Among 14 crystals that contain tantalum, one with a mean nearest-neighbour distance of 2.02 Å is sought, within 0.03 Å. The mean nearest-neighbour distance comes from PET-OMat-S runs in UPET 0.3.1, one candidate after the other.

For every candidate the mean atomic mass is known in advance:

```
candidate,structure,mean atomic mass (u)
TaAl2Co,Fmmm,73.46
Ta4W,I4/m,181.53
HfTaAl4Co6,Pmm2,68.41
TiTa6,R-3,161.94
Sc2Ta2Al3,P6/mmm,76.11
TaCu,WC type,122.25
KTaO3,R3m,53.61
Ta3NbO8,P2/m,63.65
TiTa2Al9,Fmmm,54.38
TaFeO4,Cmmm,50.13
ZrTaSi2,Pmc2_1,82.09
TaV2MoC4,C2/m,53.35
ScTaPb2S6,C2/m,83.27
ScTaSn2O6,P4/mmm,55.93
```

For crystals that contain tantalum, earlier results link a higher mean atomic mass to a larger mean nearest-neighbour distance in most cases, which helps pick the next candidate.

Starting with ScTaPb2S6 gives 2.56 Å. Too high. Next comes TaFeO4, with a lower mean atomic mass of 50.13 u. Result: 2.00 Å. A match. Search finished after two runs.